Target: an ionisation energy of 6.292 eV for ZrHfS4 (single layer), within 0.020 eV. The setting varied is biaxial strain in its plane, and each run is carried out with LDA in VASP. Only the settings -2, -1, 0, +1 and +2 % are available for runs in this workflow.

The first run, at 0 %, gives 6.454 eV. The result exceeds the target. To establish the direction, a further run is made at -1 %, returning 6.372 eV. Drawing a straight line through the two most recent points suggests about -2.0 %. The closest setting that can be used is -2 %, yielding 6.281 eV. With this value inside the tolerance, the workflow finishes.